At which biaxial strain in the (001) plane does the band gap of Mg2ScGa3O8 (Cm) reach 2.298 eV, within 0.008 eV? Calculations with LDA in SIESTA answer this. The structures used here were relaxed with PBE before these calculations were made. Only the values -1.5, -0.75, 0, +0.75 and +1.5 % can be sampled in the calculations.

At 0 %, the first run gives 2.392 eV. The value is too high. With one run, the direction is not yet known. A second run at −0.75 % gives 2.433 eV. From a straight line through the last two points, the target lies at about +1.72 %. The run at +1.5 % gives 2.302 eV. At +1.5 %, the value is 2.302 eV. This meets the target of 2.298 eV. The search took three runs.

Below is the full list of runs, in the order in which they were made.

```
strain (%)  band gap (eV)
0                   2.392
−0.75               2.433
1.5                 2.302
```